So for Li3FeN2 (Ibam), we're looking for the strain along [010] under uniaxial stress where the uniaxial stress comes out at −2.6 GPa, within 0.2 GPa. The runs are PBEsol, done in VASP 6.6.1. The choices are -1, -0.5, +0.5 and +1 %. Those are the only settings we can run.

Start with +0.5 %. It comes out at 1.2 GPa. Right now we are too high. Here is the physics: more stretching needs more tensile stress. That points to −0.5 %. The result is −1.2 GPa. A linear estimate from the last two runs says about −1.08 %. Closest available is −1 %. It gives −2.5 GPa. This one is within the tolerance. So we are finished. It took three runs.